**Search over biaxial strain in the (001) plane for a target mean nearest-neighbour distance in TiSnPb2O6 (Pmm2)**

For TiSnPb2O6 (Pmm2), the biaxial strain in the (001) plane was sought at which the mean nearest-neighbour distance equalled 2.0428 Å to within 0.0008 Å. All runs used PBEsol in Quantum ESPRESSO. Runs were possible only at -1.5, -0.75, 0, +0.75 and +1.5 %.

A first calculation at -1.5 % returned 2.0385 Å.

It was known that stretching a crystal usually moves its atoms apart. As the current value was too low, the search moved to 0 %, which gave 2.0471 Å.

By linear estimate from the two latest runs, the target lay near -0.75 %. The next run used -0.75 % and gave 2.0429 Å.

That value lay within the tolerance, and the search was closed.